At which share of V replaced by Ta does V (bcc) have a mean nearest-neighbour distance of 2.5363 Å? We accept a deviation of 0.0100 Å. The calculations use LDA in ABINIT. Pick the setting from this list: 0, 25, 50, 75 and 100 %. Other values cannot be run.

The search starts at 25 %, with a result of 2.6120 Å. The value is too high. We do not yet know the direction. A second run at 0 % gives 2.5353 Å. That meets the target of 2.5363 Å. No more runs are needed. Between the runs, interpolation gives exactly 2.5363 Å at about 0.3 %.